Matching a target maximum zone-centre phonon frequency without LO shift within a set of crystals of four elements

We sought, among 10 crystals of four elements, one with a maximum zone-centre phonon frequency without LO shift of 768 cm⁻¹, within 10 cm⁻¹. The maximum zone-centre phonon frequency without LO shift was calculated for one candidate at a time, using SevenNet-0 in SevenNet. Below, the candidates are listed together with their mean nearest-neighbour distance, taken from earlier calculations.

| candidate | structure | mean nearest-neighbour distance (Å) |
|---|---|---|
| Sr2TiPbO6 | I4/m | 2.13 |
| Sr2InPO6 | Fm-3m | 1.99 |
| Ag2Au2SeS | Amm2 | 2.48 |
| LaAlPbO4 | I4mm | 2.11 |
| LaTaSn2O6 | R-3 | 2.13 |
| K3Nb2SbO9 | P4/mmm | 2.19 |
| Zr2HfTi3N6 | C2/m | 2.14 |
| Sr3ZrSn2O9 | P-3m1 | 2.23 |
| CaZrAl2O6 | R32 | 1.95 |
| K5AuCO | R3m | 2.67 |

For crystals of four elements, earlier results indicate that the maximum zone-centre phonon frequency without LO shift is mostly lower where the mean nearest-neighbour distance is larger. This served as a guide in the search.

We began with LaTaSn2O6, whose maximum zone-centre phonon frequency without LO shift comes out as 675 cm⁻¹. Being too low, the value calls for a smaller mean nearest-neighbour distance. For CaZrAl2O6, with 1.95 Å, the result is 773 cm⁻¹. Since its value matches the target of 768 cm⁻¹ within the tolerance, this crystal is the one that was looked for.